Selecting from silicon-doped crystals that contain nitrogen by change in volume per atom

The target is a change in volume per atom of -2.1 %, within 0.3 %, among 13 silicon-doped crystals that contain nitrogen. Each candidate is calculated separately with PET-OMat-S in UPET. The distance to the site's neighbours of the candidates, taken from earlier calculations, is listed below.

| candidate | crystal structure | defect | mean distance to neighbours (Å) |
|---|---|---|---|
| LaTaN2O | Fmmm | Si-doped, cell of 30 atoms | 2.3870 |
| In2PN | P-4m2 | Si-doped, cell of 32 atoms | 2.5633 |
| AlGaAsN | Pmm2 | Si-doped, cell of 32 atoms | 2.4498 |
| YSc4N5 | R-3m | Si-doped, cell of 30 atoms | 2.5220 |
| InN | zinc blende | Si-doped, cell of 32 atoms | 1.8158 |
| YSc2AlN4 | P2/m | Si-doped, cell of 32 atoms | 2.1267 |
| Sc3Te3N | P-62m | Si-doped, cell of 28 atoms | 2.6917 |
| ScAl3N4 | P3m1 | Si-doped, cell of 32 atoms | 1.8110 |
| AlGa2PN2 | Cm | Si-doped, cell of 24 atoms | 1.9528 |
| ScAl2GaN4 | P3m1 | Si-doped, cell of 32 atoms | 1.8267 |
| In3AsPN | P3m1 | Si-doped, cell of 54 atoms | 2.5609 |
| AlGaB2N4 | P3m1 | Si-doped, cell of 32 atoms | 1.7478 |
| AlGa3As2N2 | P3m1 | Si-doped, cell of 32 atoms | 2.3814 |

Earlier results for silicon-doped crystals that contain nitrogen show that those with a larger distance to the site's neighbours mostly have a larger change in volume per atom. This guides the choice.

1. The first result, for Si-doped ScAl3N4, is -1.1 %.
2. This is above the target. A candidate with a smaller distance to the site's neighbours should help, and Si-doped AlGaB2N4 has one, at 1.7478 Å. Its result is -2.1 %.

Si-doped AlGaB2N4 gives -2.1 %, which meets the target.